Search over biaxial strain in the (010) plane for a specified strain normal to the plane of Ba2ZnBi2 (Ibam)

We require the biaxial strain in the (010) plane that brings the strain normal to the plane of Ba2ZnBi2 (Ibam) to 0.7 % (tolerance 0.1 %). Runs were made with Quantum ESPRESSO at the PBE level. The settings that can be calculated are -3, -1.5, +1.5 and +3 %. Values in between cannot be run.

The initial run was made at -3 % and gave 1.6 %. It is known that a crystal that is stretched in a plane usually gets thinner across it. As the present value is too high, the next run uses +1.5 %, which returns -0.6 %. On a linear estimate the target lies at roughly -1.2 %, so the next run was at -1.5 %. It gives 0.7 %. That lies within tolerance, and no further runs are needed.

The table below lists each run in turn, from first to last.

```
strain (%),normal strain (%)
-3,1.6
1.5,-0.6
-1.5,0.7
```